### Search for a prescribed band gap among crystals that contain oxygen

rSCAN calculations in VASP, one candidate at a time, are used to find which of 11 crystals that contain oxygen reaches a band gap of 1.281 eV within 0.200 eV. Before these calculations, each structure was relaxed with LDA. For guidance, the mean atomic mass of each candidate is listed:

```
candidate           mean atomic mass (u)
SnPbBi2O6 (R3)                        84
ZrO2 (I4_1/amd)                       41
Ni2PdPtO4 (C2/m)                      60
VInO4 (Cmcm)                          38
SrNbTeO2 (P4/mmm)                     68
Ba2ZrHfO6 (P4/mmm)                    64
Bi2SeO2 (I4/mmm)                     106
SrNbSO2 (P4/mmm)                      49
SiSe2O6 (P2_1/c)                      31
AgTcO4 (I4_1/a)                       45
Al2CO (P-6m2)                         20
```

Earlier results show that crystals that contain oxygen with a higher mean atomic mass mostly have a smaller band gap. The selection follows this trend.

The first candidate, Ni2PdPtO4, gives 0.000 eV. Too low. A lower mean atomic mass is needed, so ZrO2 (mean atomic mass 41 u) is calculated, giving 4.535 eV. The linear estimate is a mean atomic mass of about 55 u. SrNbSO2, whose mean atomic mass is 49 u, comes nearest and gives 0.000 eV. From a straight line through the last two points, the target lies at a mean atomic mass near 47 u. We calculate AgTcO4 (45 u) and obtain 1.288 eV. With this result, the crystal matching 1.281 eV is found.